Among 12 crystals of space group C2, a crystal is sought whose effective electron mass is 0.45 mₑ, within 0.03 mₑ. Each candidate is calculated in turn with PBE, using CP2K 2026.2. The crystal structures had been relaxed beforehand with a different method, PBEsol.

Earlier calculations give the band gap of each candidate, listed below.

| candidate | band gap (eV) |
|---|---|
| Zr3Si3N8 | 1.53 |
| ScInSi2O7 | 3.67 |
| Hf2Si3PbN8 | 1.57 |
| HfSi2O6 | 5.26 |
| ZnGa4CdSe8 | 1.10 |
| Mg2ZnCdW4O16 | 3.14 |
| Si2GeSn3N8 | 1.12 |
| Al2In2S5O | 0.76 |
| Li4YTaO6 | 4.09 |
| SiGeSn2O8 | 2.79 |
| KCrAs2O7 | 1.58 |
| Si3CO8 | 6.35 |

The choice is guided by earlier results for crystals of space group C2: in these, a larger band gap mostly accompanies a larger effective electron mass. First, ScInSi2O7 is calculated, giving 0.54 mₑ. As the value is above the target, SiGeSn2O8 is tried next, having a smaller band gap (2.79 eV). It yields 0.47 mₑ. With the target at 0.45 mₑ, this result is close enough, and the search concludes with this crystal.